Search over biaxial strain in the (010) plane for a chosen mean nearest-neighbour distance of Ga5InAs5P (Cm)

Calculations with MACE-MPA-0+D3(BJ) in MACE 0.3.16 are used to find the biaxial strain in the (010) plane at which Ga5InAs5P (Cm) has a mean nearest-neighbour distance of 2.4441 Å, within 0.0020 Å. The set of permitted settings is limited to -1.5, 0, +1.5 and +3 %.

The search starts at -1.5 %, where the result is 2.4274 Å.

The result is too low, and because stretching a crystal usually moves its atoms apart, the search moves to 0 %. This run gives 2.4451 Å.

With this result inside the tolerance, the workflow finishes after two runs.